For Ge2Sb2Te5 (P-3m1) I look for the pressure that brings the volume per atom to 28.876 Å³, give or take 0.200 Å³, using rev-vdW-DF2 in VASP 6.6.1. I can only run the calculations at 0, 2, 4, 6 and 8 GPa.

The first setting I try is 0 GPa. Result: 30.157 Å³. The last result is too high, and pressure lowers the volume per atom. I therefore chose 2 GPa as the next setting. Result: 28.834 Å³. This is close enough to 28.876 Å³, and the search ends. From interpolation between the runs, 28.876 Å³ itself would fall at about 1.94 GPa.